Adjustment of pressure to a target volume per atom in NaTaO3 (cubic perovskite)

The target is a volume per atom of 11.807 Å³ for NaTaO3 (cubic perovskite), with a tolerance of 0.040 Å³. The pressure is varied between runs, each calculated with LDA in VASP 6.6.1. At settings other than 0, 4, 8 and 16 GPa, no runs could be done.

Starting at 16 GPa, one obtains 11.348 Å³.

It is known that pressure lowers the volume per atom. With the current value too low, the search therefore moves to 4 GPa, where the result is 11.882 Å³.

Since the results at 4 GPa and 16 GPa bracket the target, a run is made at 8 GPa, which lies between them. It yields 11.690 Å³.

The settings 4 GPa and 8 GPa are adjacent, and the target of 11.807 Å³ lies between their results, but neither result falls within the tolerance. The closer of the two is 4 GPa, with 11.882 Å³. Linear interpolation between them reaches the target at about 5.6 GPa.